**Picking one of the crystals of two elements by its volume per atom**

Using r2SCAN+D3(BJ) in VASP 6.6.1, I went through 10 crystals of two elements one at a time to find one with a volume per atom of 23.60 Å³, allowing 0.60 Å³. Here is the mean atomic mass for each candidate, which was known beforehand.

| candidate | structure | mean atomic mass (u) |
|---|---|---|
| CuF | I4/mmm | 41.27 |
| GaN | P4_2/mnm | 41.87 |
| CuSe | Cmcm | 71.26 |
| InS | C2/m | 73.44 |
| Bi2S3 | C2/m | 102.83 |
| CuI | P-3m1 | 95.22 |
| SnO2 | P6_3mc | 50.24 |
| TaSe2 | CdI2 type | 112.96 |
| TiTe3 | P2_1/m | 107.67 |
| As2Se3 | C2/m | 77.35 |

I relied on a trend seen in earlier results for crystals of two elements: a higher mean atomic mass mostly came with a larger volume per atom.

The search began with GaN, for which I got 11.86 Å³.

The result was below the target, so the next candidate needed a higher mean atomic mass. I chose CuI (95.22 u), which gave 26.13 Å³.

A straight line through the last two results put the target at a mean atomic mass of about 85.76 u. Of the crystals left, As2Se3 came nearest (77.35 u), and it gave 23.98 Å³.

The result was within the tolerance, so the search among the crystals ended here after three runs.